We search for the biaxial strain in the (001) plane that sets the mean nearest-neighbour distance of InSnBrO3 (Pmmm) to 2.115 Å within 0.001 Å. Each run uses PBEsol in VASP. Calculations are available only at 0, +0.8, +1.6 and +2.4 %.

We start at +0.8 %. This gives 2.124 Å.

The current result is too high. It is known that stretching a crystal usually moves its atoms apart. This points to 0 %, which yields 2.116 Å. This is within the tolerance, so no further run is needed.